This section asks which of 13 crystals of space group P3m1 reaches a minimum direct gap of 0.53 eV, to within 0.08 eV. Candidates are calculated one by one with TPSS in VASP. The structures were not relaxed at the level used here. They were relaxed beforehand with PBEsol.

The table below gives the known mean atomic mass for every candidate.

<table>
<tr><th>candidate</th><th>mean atomic mass (u)</th></tr>
<tr><td>Cd3TeSe2</td><td>103.8</td></tr>
<tr><td>Al5GaN6</td><td>24.1</td></tr>
<tr><td>MgCd5S6</td><td>64.9</td></tr>
<tr><td>Cd2TeSe</td><td>107.8</td></tr>
<tr><td>ZnCdSeS</td><td>72.2</td></tr>
<tr><td>Si5SnC6</td><td>27.6</td></tr>
<tr><td>MgCd2S3</td><td>57.6</td></tr>
<tr><td>AlGa2In3N6</td><td>49.6</td></tr>
<tr><td>Zn3CdS4</td><td>54.6</td></tr>
<tr><td>ZnCdTe2</td><td>108.2</td></tr>
<tr><td>Al5GaAs6</td><td>54.5</td></tr>
<tr><td>MgCd5Se6</td><td>88.3</td></tr>
<tr><td>MgCd5Te3Se3</td><td>100.5</td></tr>
</table>

Among crystals of space group P3m1, a higher mean atomic mass mostly goes with a smaller minimum direct gap, as earlier results show. The search uses this to choose the next candidate.

1. The first candidate is MgCd5S6. Its minimum direct gap comes out as 1.61 eV.
2. Since the result lies above the target, a crystal with a higher mean atomic mass is taken next: MgCd5Te3Se3, at 100.5 u, which gives 0.58 eV.

The result meets the target of 0.53 eV within the tolerance. This crystal is the one sought, and the search ends after two runs.